The pressure at which GeC (wurtzite) reaches a target mean nearest-neighbour distance

We ask at which pressure the mean nearest-neighbour distance of GeC (wurtzite) reaches 1.987 Å within 0.001 Å, and answer this with WC calculations in SIESTA 5.4.2. We compute this quantity only at 0, 1.5, 3 and 4.5 GPa.

At 1.5 GPa, the calculation yields 1.982 Å. Because pressure usually brings the atoms closer together and the present value is too low, we choose 0 GPa as the next setting. It gives 1.987 Å. The result meets the tolerance, and no further runs are needed.